**Finding the biaxial strain in the (001) plane that gives C (diamond) a target mean nearest-neighbour distance**

At which biaxial strain in the (001) plane does the mean nearest-neighbour distance of C (diamond) reach 1.523 Å, within 0.002 Å? You answer this with PBEsol calculations in VASP 6.6.1. You can run the calculation only at -2, -1, 0, +1 and +2 %.

A first calculation at 0 % gives 1.540 Å.

So far the result is too high. We know that stretching a crystal usually moves its atoms apart. This tells us which side to search, and the next run uses −2 %, which gives 1.522 Å. That meets the target within the tolerance. The search ends here, after two runs.